We want the volume per atom of Si (P6_3/mmc) at 20.66 Å³, within 0.05 Å³. Calculations with SCC-DFTB in DFTB+ 25.1 tell us which biaxial strain in the (0001) plane achieves this. The answer has to come from a fixed set of settings, because runs are possible only at 0, +1, +2 and +3 %.

At 0 %, our first run yields 20.37 Å³. The last value is too low, and stretching a crystal usually gives it more volume. So we step to +2 %, where the calculation returns 21.01 Å³. A straight line through the last two runs reaches the target at about +0.9 %. The nearest available setting is +1 %, which gives 20.69 Å³. This is within the tolerance, so the search stops here.